What share of In replaced by Ga brings the Poisson's ratio of In4SbAs2P (Pmm2) to 0.288, within 0.002? This was settled by calculations with MACE-MPA-0, using MACE. The answer has to be looked for among 25, 50, 75 and 100 %, since runs are possible at these settings only.

At 25 %, the first run gave 0.311. Since the first run already used an extreme setting and its value came out too high, the search could only continue in one direction. The next run was made at 50 %, which gave 0.294. The step brought the value closer, but not close enough, so 75 % was tried next, further in the same direction. It gave 0.288. The tolerance is met by this value, so the search was concluded.